## A screen of crystals that contain sodium for a chosen maximum zone-centre phonon frequency without LO shift

Among 12 crystals that contain sodium, we look for a maximum zone-centre phonon frequency without LO shift of 382 cm⁻¹, allowing a tolerance of 20 cm⁻¹. The maximum zone-centre phonon frequency without LO shift is computed with SevenNet-l3i5 in SevenNet 0.13.0, one candidate at a time. For all candidates, the mean atomic mass is known in advance, as given in the following table.

| candidate | structure | mean atomic mass (u) |
|---|---|---|
| Na3AgO3 | P4_2/mnm | 32.1 |
| NaScHf2O6 | I-42m | 52.1 |
| NaZnAs | P4/nmm | 54.4 |
| NaBiCl2F2 | P4mm | 56.8 |
| Na3LiO2 | R-3m | 18.0 |
| Na8NbGaO8 | C2/m | 26.4 |
| NaLaSi2O6 | P4/mmm | 31.4 |
| NaLiO2 | P6_3/mmc | 15.5 |
| Na3AsS4 | P-43m | 34.0 |
| NaScTi2O6 | I-42m | 26.0 |
| Na2LiNbO4 | P-6m2 | 26.2 |
| NaAs | P4/mmm | 49.0 |

Earlier results for crystals that contain sodium show a tendency for the maximum zone-centre phonon frequency without LO shift to be lower when the mean atomic mass is higher. This is used to guide the selection. The search begins with Na3AgO3. Its maximum zone-centre phonon frequency without LO shift is 545 cm⁻¹. Because this is too high, the search moves to Na3AsS4, a crystal with a higher mean atomic mass of 34.0 u. Its result is 385 cm⁻¹. No further crystals need to be examined, since this one meets the target within the tolerance.